# Biaxial strain in the (010) plane required for a target in-plane stress in W3MoSe4S4 (Pmm2)

To find the biaxial strain in the (010) plane giving W3MoSe4S4 (Pmm2) an in-plane stress of 2.05 GPa (tolerance 0.40 GPa), a series of GFN1-xTB calculations was run in tblite 0.8.0. Settings other than -2, -1, +1 and +2 % cannot be run.

Run 1 at -2 % gives -4.49 GPa. The last value is too low. Because more stretching needs more tensile stress, the search moves to -1 %. The result there is -2.16 GPa. The linear estimate is +0.8 %. The next run is therefore at +1 %, and it gives 2.00 GPa. This meets the target: at +1 % the value is 2.00 GPa, after three runs in total.